This search looks for the pressure that brings the band gap of Si (diamond) to 0.359 eV. A deviation of up to 0.007 eV is accepted. All runs use PBEsol in VASP. Only the settings 0, 2, 4, 6 and 8 GPa were available for the runs.

Run one is at 4 GPa, with a result of 0.390 eV.

This is too high. One run does not show which direction to go, so a second run is made at 6 GPa. It gives 0.355 eV. This is close enough to the target value of 0.359 eV. The search therefore ends.